### Which strain along [001] under uniaxial stress gives NbVNi6 (C2/m) the volume per atom we want?

At which strain along [001] under uniaxial stress does the volume per atom of NbVNi6 (C2/m) reach 11.367 Å³, within 0.006 Å³? We answer this with vdW-DF-C09 calculations in SIESTA. In this exercise, calculations are limited to -2, -1, 0, +1 and +2 %.

At −2 %, the first calculation gives 11.330 Å³. The current value is too low. We know that stretching a crystal usually gives it more volume. That points to −1 % as the next setting, and it gives 11.356 Å³.

That moved toward the target, but not far enough. The next run is further on, at 0 %, and gives 11.387 Å³. No setting reaches the target. The neighbouring settings −1 % and 0 % give results on either side of 11.367 Å³, but neither is within the tolerance. The closest is −1 %, with 11.356 Å³. A straight line between the two results reaches 11.367 Å³ at about −0.6 %.